Task: among 11 crystals of space group Cm, identify one whose formation energy is -2.5974 eV/atom to within 0.1000 eV/atom. The formation energy is obtained with SCAN calculations in VASP, one crystal at a time. Earlier calculations give the mean nearest-neighbour distance of each candidate, listed below.

```
candidate	mean nearest-neighbour distance (Å)
YAl3In4N8	1.99
AlInSe3	2.51
Si6GeSn5	2.46
ScAl2InO6	1.89
Si2Ge3Sn3	2.51
Si3GeSnPb3	2.56
Ge5Sn3	2.56
Si4GeSn3	2.48
ScAl3O6	1.86
ScAlIn2O6	1.98
Al3GaIn4N8	1.97
```

Among crystals of space group Cm, a larger mean nearest-neighbour distance has mostly gone with a higher formation energy in earlier results, and we use this to choose.

Candidate 1 is AlInSe3, with a formation energy of -0.7350 eV/atom. Too high, so YAl3In4N8 is tried next, with its smaller mean nearest-neighbour distance of 1.99 Å. Result: -0.8112 eV/atom. Above target, so the next candidate has a smaller mean nearest-neighbour distance. This is ScAl3O6, at 1.86 Å, giving -3.4142 eV/atom. A straight line through the last two results puts the target at a mean nearest-neighbour distance of about 1.90 Å. Of those left, ScAl2InO6 is nearest (1.89 Å) and gives -3.0112 eV/atom. The value is too low. Moving to a larger mean nearest-neighbour distance, ScAlIn2O6 (1.98 Å) gives -2.6117 eV/atom. We have found the crystal matching -2.5974 eV/atom, after five runs.